Share of S replaced by Se that gives WS2 (R3m) the wanted bulk modulus

This run series determines the share of S replaced by Se at which the bulk modulus of WS2 (R3m) reaches 51.1 GPa, within 0.3 GPa. Each run is a rev-vdW-DF2 calculation in VASP 6.6.1. Runs are possible only at the following settings: 0, 16.7, 50, 83.3 and 100 %.

The search starts at 16.7 %. The result is 57.0 GPa. The first value exceeds the target. To find the direction, a second run is made at 0 %. Its result is 59.4 GPa. The last two results define a straight line. This line meets the target at about 58 %. The next run uses the nearest setting, 50 %, and gives 53.2 GPa. The last step fell short. The search continues past it, at 83.3 %. The calculation gives 51.0 GPa. The result matches the target of 51.1 GPa within the tolerance. No further runs are needed. The exact target of 51.1 GPa corresponds to about 81.8 %, interpolated from the runs.